The mean nearest-neighbour distance of GaSb (zinc blende) is to be brought to 2.497 Å, within 0.009 Å. The required share of Sb replaced by As is found by runs with PBEsol, done in GPAW 26.7.0. No settings other than 0, 25, 50, 75 and 100 % can be used for the runs.

The first run is made at 100 %. It gives 2.464 Å. Too low a value was returned by the first run. That run had been made at an extreme setting. For this reason the remaining candidates all lie on one side, and 50 % is taken next. The result is 2.531 Å. The last two runs are joined by a straight line. It meets the target at about 75 %. At 75 %, the nearest setting, 2.499 Å is found. This is within the tolerance, and the search ends.